Goal: a band gap of 2.654 eV (within 0.010 eV) for ScAlInN3 (P3m1), reached by changing the strain along [1-100] under uniaxial stress. Calculations were done with HSE06 in VASP 6.6.1. The structures used here had been relaxed beforehand with LDA. Calculations could be set up at -4.5, -3, -1.5 and 0 % and at no other settings.

A first run was made at −1.5 % and gave 2.895 eV. The value was above the target. Since the direction was not yet known, we tried 0 % next and got 2.941 eV. This moved away from the target. We went to the other side, to −3 %, and got 2.786 eV. A straight line through the last two runs reached the target at about −5.6 %. The nearest available setting was −4.5 %, which gave 2.651 eV. The run at −4.5 % gave 2.651 eV, which met the target of 2.654 eV. The search took four runs.